## Identification of a crystal with a given longitudinal speed of sound among crystals that contain silicon

This section searches 12 crystals that contain silicon for a longitudinal speed of sound of 4.9 km/s within 0.1 km/s, calculating one candidate at a time with MACE-MPA-0 in MACE. The candidates are listed below with their mean atomic mass, which is known beforehand.

| candidate | mean atomic mass (u) |
|---|---|
| HfTiSiGeO8 (I-4m2) | 37.9 |
| TiWSi4 (Cmmm) | 57.3 |
| VCoNiRuSi8 (Cm) | 41.2 |
| CoMoSi4 (P4/mmm) | 44.5 |
| NdMn6Si6 (P6/mmm) | 49.4 |
| HfTiTa2Si8 (Cm) | 67.7 |
| MgCdCu4Si2Se8 (Pm) | 67.4 |
| Y2Si2O7 (P2_1/c) | 31.5 |
| Co3Pd2PtSi3 (Amm2) | 74.3 |
| Si3Sn (P-4m2) | 50.7 |
| Pd3Pt2RuSi3 (Amm2) | 99.4 |
| Na2MgSiO4 (C222_1) | 20.3 |

Within crystals that contain silicon, those with a higher mean atomic mass have in earlier results mostly shown a lower longitudinal speed of sound. The next candidate is chosen with this in mind.

Starting with Co3Pd2PtSi3, one obtains 5.4 km/s. The value lies above the target. Choosing a higher mean atomic mass, the next candidate is Pd3Pt2RuSi3 at 99.4 u, giving 4.8 km/s. This crystal is therefore the one sought, and the search ends.